Sought: the thickness of a film with (110) faces at which HgTe (zinc blende) has a minimum direct gap of 1.6 eV, within 0.1 eV. Calculations with optB88-vdW in SIESTA 5.4.2. Before these calculations, all structures were relaxed with PBE. Only the settings 4.7, 7.1, 9.4 and 11.8 Å are available for runs.

Starting at 7.1 Å, the result is 1.0 eV.

The value is too low, and the direction is not yet known. A second run at 4.7 Å gives 1.6 eV.

This meets the target: 1.6 eV at 4.7 Å, reached in two runs.